## Search among crystals that contain zinc for a given formation energy

The aim is to find which of 11 crystals that contain zinc has a formation energy of -2.3448 eV/atom, within 0.0800 eV/atom. The formation energy is calculated for one candidate at a time with MACE-MPA-0 in MACE. Known values of mean atomic mass for all candidates are listed here.

```
candidate          mean atomic mass (u)
Zn2CdSe2S (Imm2)                     72
MnZnAlCu (P4mm)                      53
MgZn4SnO6 (P3m1)                     42
Mg3Zn2O5 (I4/mmm)                    28
ZrZnTl2S4 (C2/m)                     87
HfZnCdSnO6 (R3)                      57
Zn2GeSnO6 (R3)                       42
MgZn4SeS4 (R3m)                      49
ZnSi2GeO7 (C2)                       28
ZnNi2PdSb4 (P2/m)                    97
MgZn3Cd2S6 (P31m)                    53
```

For crystals that contain zinc, earlier results link a higher mean atomic mass with a higher formation energy in most cases. Candidates are picked on that basis.

For the first candidate, HfZnCdSnO6, the formation energy comes out as -2.1657 eV/atom.

Above target. Next is MnZnAlCu, chosen for its lower mean atomic mass (53 u), with the result -0.1570 eV/atom.

The rule of thumb fails for MnZnAlCu, whose result lies further from the target. The mean atomic mass is thus not decisive on its own, and further candidates are calculated. Since the value is above the target, a crystal with a lower mean atomic mass is chosen next. This is Mg3Zn2O5 (28 u), which gives -2.2709 eV/atom.

The value falls inside the tolerance. This is the crystal the search was for.